## Picking a crystal from crystals that contain nickel by its formation energy

In this example we had 9 crystals that contain nickel and wanted to find one with a formation energy of 0.2588 eV/atom, within 0.0300 eV/atom. We calculated the formation energy with PBEsol in Quantum ESPRESSO 7.5, one candidate at a time.

The mean atomic mass of each candidate was known beforehand and is listed below.

```
candidate   structure  mean atomic mass (u)
MgNi3Si         Pm-3m                    46
CoNiPd2Si4         Pm                    55
CoNi2RuSi8         Cm                    42
NiPt2        fluorite                   150
CoNi2Ag3           Cm                    83
Mn2CdNiSb2        R3m                    87
Fe2Co3Ni3       P-4m2                    58
NiCu2Sn          Amm2                    76
Mn2NiPd        I4/mmm                    69
```

Our choice was guided by earlier results for crystals that contain nickel. In those, a higher mean atomic mass had mostly come with a higher formation energy.

1. The first candidate was NiCu2Sn, and its formation energy came out as -0.0847 eV/atom.
2. We were below the target. Following the rule of thumb, we tried Mn2CdNiSb2, whose mean atomic mass of 87 u is higher. The result was 0.1902 eV/atom.
3. This was too low, so next we chose a crystal with a higher mean atomic mass: NiPt2, whose mean atomic mass is 150 u. It gave 0.2796 eV/atom.

This was the crystal we had been looking for, so the search stopped here.